Which of 12 crystals that contain sulfur has a band gap of 0.693 eV, within 0.100 eV? The band gap is calculated for one candidate at a time with HSE06 in VASP. Before these calculations, the structures were relaxed with PBEsol.

The candidates, with their known mean atomic mass:

```
candidate             mean atomic mass (u)
Li2AuAsS4 (P-42m)                       52
ZrS (rock salt)                         62
MnTeS (Pca2_1)                          72
ZnS (NiAs type)                         49
SnPb2Te2S (P-3m1)                      137
BaSr3S4 (Pm-3m)                         66
NaInS2 (R-3m)                           50
Cd2SO (P3m1)                            68
AlAgSeS (I2_12_12_1)                    61
NaTaS3 (R3c)                            60
Na4SeS (P4/mmm)                         34
W2SeS6O3 (Cmmm)                         57
```

Among crystals that contain sulfur, a higher mean atomic mass has mostly gone with a smaller band gap in earlier results. The choice of candidates follows this rule.

The first calculation, of Na4SeS, yields 3.238 eV. The value is too high. SnPb2Te2S is calculated next, because its mean atomic mass of 137 u is higher. The result is 0.479 eV. Since the value is too low, Cd2SO follows, with its lower mean atomic mass of 68 u. The result is 0.560 eV. To raise the result, BaSr3S4, with a lower mean atomic mass of 66 u, is calculated next: 3.227 eV. The results so far and the search rule place the sought crystal at a mean atomic mass between 66 u and 68 u, but none of the remaining candidates falls in this range. The closest result, 0.560 eV, was obtained for Cd2SO.